Aim: find the shear strain between [001] and [110] at which BaSrTi2O6 (Fm-3m) has a band gap of 1.762 eV, within 0.004 eV, using PBE in GPAW 26.7.0. The only available settings are 0, +1.12, +2.25 and +3.38 %.

The search starts at 0 %, which gives 1.789 eV. Because the first run already sits at the end of the available range and its result is too high, the search continues on the one remaining side with +1.12 %, which yields 1.761 eV. This is within tolerance of the target, so the search ends. An interpolation between runs gives about +1.08 % for exactly 1.762 eV.